At which strain along [0001] under uniaxial stress does the density of AlAu2Sn (P-6m2) come to 11.216 g/cm³, within 0.004 g/cm³? We run SCAN calculations in GPAW to find out. At present the workflow accepts just the settings -2.25, -1.5, -0.75 and 0 %.

The first result is 11.159 g/cm³, at 0 %.

The result so far is too low. Since stretching a crystal usually lowers its density, the search moves to −0.75 %, which gives 11.189 g/cm³.

A straight line through the last two runs reaches the target at about −1.42 %. The nearest available setting is −1.5 %, and it gives 11.217 g/cm³.

This lies within the tolerance, and the search closes after three runs.